## Screening of films that contain copper for a chosen electron affinity

This search covers 13 films that contain copper. It looks for an electron affinity of 4.002 eV, within 0.080 eV. Each run is a PBEsol calculation in GPAW for a single candidate. Input data: the band gap of each candidate, from earlier calculations.

| candidate | crystal structure | film | band gap (eV) |
|---|---|---|---|
| ZnCu2GeSe2S2(010) | Pmn2_1 | 13.2 Å | 0.599 |
| SrCuO2(001) | Cmcm | 7.8 Å | 0.597 |
| CsRb3CuIrC4(11-20) | P3m1 | 10.9 Å | 0.671 |
| InCuO2(11-20) | R-3m | 9.9 Å | 0.287 |
| LiCuS2(100) | Pnnm | 5.8 Å | 0.940 |
| Cu2S(001) | – | 8 Å, Cu at the surface | 0.945 |
| Cu4SeO(110) | P-43m | 6.6 Å | 0.595 |
| In2CuAgS4(100) | I-4 | 11.2 Å | 0.984 |
| Li3Cu2I5(001) | – | 15 Å, Cu at the surface | 0.561 |
| ScCuSe2(110) | I-42d | 6.0 Å | 1.157 |
| TaCuS3(001) | Pnma | 5.8 Å | 0.348 |
| LuCuS2(11-20) | P3m1 | 7.6 Å | 1.682 |
| GaCuSe2(110) | I-42d | 11.9 Å | 0.906 |

Guide for the search: earlier results for films that contain copper. In these, the electron affinity is mostly smaller where the band gap is larger.

1. Run 1: CsRb3CuIrC4(11-20). Result: 1.256 eV.
2. Too low. The next pick is TaCuS3(001), whose band gap is smaller, at 0.348 eV. It gives 5.103 eV.
3. A straight line through the last two results puts the target at a band gap of about 0.440 eV. Among those left, Li3Cu2I5(001) comes nearest, at 0.561 eV. It gives 4.430 eV.
4. By a straight line through the last two points, the target needs a band gap of about 0.696 eV. Of the remaining crystals, ZnCu2GeSe2S2(010) is closest with 0.599 eV. It yields 4.301 eV.

After four runs, the search is closed without a result. By the guiding rule and the values obtained, the wanted crystal should have a band gap between 0.599 eV and 0.671 eV. No remaining candidate has a band gap in that range. The nearest value came from ZnCu2GeSe2S2(010), at 4.301 eV.